The task was to find the biaxial strain in the (001) plane that brought the density of Sc5AlN6 (C2/m) to 4.31 g/cm³, within 0.01 g/cm³. Calculations were done with PBE in VASP. Only the settings -2, -1, 0, +1 and +2 % were accessible to the calculations.

The first run, at 0 %, gave 4.19 g/cm³. The result so far was too low. It is known that stretching a crystal usually lowers its density, so -2 % was chosen next and gave 4.31 g/cm³. That result lay close enough to the target of 4.31 g/cm³, so no further runs were made.